Runs with r2SCAN+SOC in the unnamed plane-wave code are made on 14 crystals of space group I4/mmm that contain carbon, one candidate at a time, to find one with a volume per atom of 9.7 Å³ to within 0.2 Å³. Known values of mean atomic mass for all candidates:

```
candidate  mean atomic mass (u)
Hf4CN2                   107.71
Hf2WC3                    96.14
Ti3VC4                    30.32
Ti4CN2                    33.07
Ti3WC4                    46.94
YC2                       37.64
Hf2TaC3                   95.66
ZrHf2C3                   80.71
LaC2                      54.31
Li2BC2                     9.74
Ti3MoC4                   35.95
Hf2TiCN2                  74.15
Ga2BC2                    34.86
Zr4CN2                    57.85
```

For crystals of space group I4/mmm that contain carbon, earlier data show a larger volume per atom mostly accompanying a higher mean atomic mass. That trend informs which candidate comes next. The first candidate is Ga2BC2, and its volume per atom comes out as 10.9 Å³. Too high. Moving to a lower mean atomic mass, we try Li2BC2 (9.74 u), which gives 9.8 Å³. This crystal is the one sought, and the search ends.